### Looking for the right band gap among crystals that contain lutetium

Which of 15 crystals that contain lutetium has a band gap of 4.82 eV, within 0.20 eV? Calculations with PBEsol in SIESTA, one candidate at a time, can find out. Before these calculations, the crystal structures had been relaxed with r2SCAN. For every candidate, the mean atomic mass is known in advance, as follows.

<table>
<tr><th>candidate</th><th>structure</th><th>mean atomic mass (u)</th></tr>
<tr><td>LuYAl2O6</td><td>R3</td><td>41.38</td></tr>
<tr><td>Lu4CoSn8</td><td>Pmm2</td><td>131.42</td></tr>
<tr><td>LaLuAl2O6</td><td>P4/mmm</td><td>46.38</td></tr>
<tr><td>Cs3LuBr6</td><td>Fm-3m</td><td>105.31</td></tr>
<tr><td>LuScTa2O8</td><td>P2</td><td>59.15</td></tr>
<tr><td>LuCdCuAs2</td><td>P3m1</td><td>100.15</td></tr>
<tr><td>LuYSi2O7</td><td>C2/c</td><td>39.28</td></tr>
<tr><td>LuYSi2O7</td><td>C2</td><td>39.28</td></tr>
<tr><td>Lu2YSc3O9</td><td>P3m1</td><td>47.85</td></tr>
<tr><td>Lu2YCd3</td><td>P-3m1</td><td>129.35</td></tr>
<tr><td>LuGaIn2O6</td><td>P-6m2</td><td>57.03</td></tr>
<tr><td>LuYSiGeO7</td><td>P1</td><td>43.33</td></tr>
<tr><td>LuMgCuAs2</td><td>P3m1</td><td>82.53</td></tr>
<tr><td>LuTa2InO8</td><td>P2</td><td>64.97</td></tr>
<tr><td>LuYAl2O6</td><td>P2_1/c</td><td>41.38</td></tr>
</table>

Among crystals that contain lutetium, a higher mean atomic mass has mostly gone together with a smaller band gap in earlier results, and that pattern guides the search. The first candidate is Cs3LuBr6, and its band gap comes out as 4.09 eV. Below the target, then. Next in line is LuCdCuAs2, chosen for its lower mean atomic mass of 100.15 u, and it gives 0.00 eV. With LuCdCuAs2, the value drifts away from the target despite the rule of thumb. So mean atomic mass is only part of the picture, and the search carries on. To bring the value up, a crystal with a lower mean atomic mass is chosen: LuYSi2O7 (C2/c), at 39.28 u. It gives 4.70 eV. That matches the target of 4.82 eV, so this crystal is the one sought.